The biaxial strain in the (001) plane at which the mean nearest-neighbour distance of LaFe4P12 (Im-3) reaches 2.253 Å, within 0.001 Å, is sought. It is determined by calculations with PBEsol in VASP. Runs are limited to the following settings: -1, -0.5, 0, +0.5 and +1 %.

At 0 %, a value of 2.267 Å is obtained. So far the value is too high. It is known that stretching a crystal usually moves its atoms apart, and the search is therefore moved to -0.5 %, where 2.260 Å results. A linear estimate from the last two results places the target near -1.00 %. The closest setting available is -1 %, which yields 2.253 Å. Agreement with the target within the tolerance is reached, and the search is closed, three runs having been made.

A complete record of the runs, arranged in the order of execution, is given in the table below.

```
strain (%),mean nearest-neighbour distance (Å)
0,2.267
-0.5,2.260
-1,2.253
```